The task is to find the pressure for which the maximum zone-centre phonon frequency without LO shift of ZrC (rock salt) equals 483.1 cm⁻¹, allowing 3.0 cm⁻¹. Runs are done with PBEsol in VASP 6.6.1. Only 0, 4, 8, 12 and 16 GPa can be run, and nothing else is available.

Began at 0 GPa and got 441.8 cm⁻¹.
A value below the target at the end of the range leaves only one direction open. The run with 8 GPa comes next and gives 469.6 cm⁻¹.
A straight line through the last two runs reaches the target at about 11.9 GPa. Nearest available setting is 12 GPa, which gives 482.3 cm⁻¹.
That meets the target of 483.1 cm⁻¹ within tolerance. No further runs needed.